The question here is at which biaxial strain in the (001) plane the density of GaAlP2 (Pmn2_1) reaches 3.10 g/cm³, within 0.01 g/cm³. We answer it with calculations using PBE in GPAW. Keep in mind that runs exist for -3, -1.5, 0, +1.5 and +3 % only.

A first calculation at -1.5 % yields 3.17 g/cm³. We know that stretching a crystal usually lowers its density. With the value too high, the next run uses +1.5 % and gives 3.07 g/cm³. A straight line through the last two runs reaches the target at about +0.6 %. The nearest setting available is 0 %, which gives 3.12 g/cm³. No setting reaches the target. The neighbouring settings 0 % and +1.5 % give results on either side of 3.10 g/cm³, but neither is within the tolerance. The closer one is 0 %, with 3.12 g/cm³. A straight line between the two results reaches 3.10 g/cm³ at about +0.6 %.

For reference, all of these runs are collected in the following table, in the order they were carried out.

| strain (%) | density (g/cm³) |
|---|---|
| -1.5 | 3.17 |
| 1.5 | 3.07 |
| 0 | 3.12 |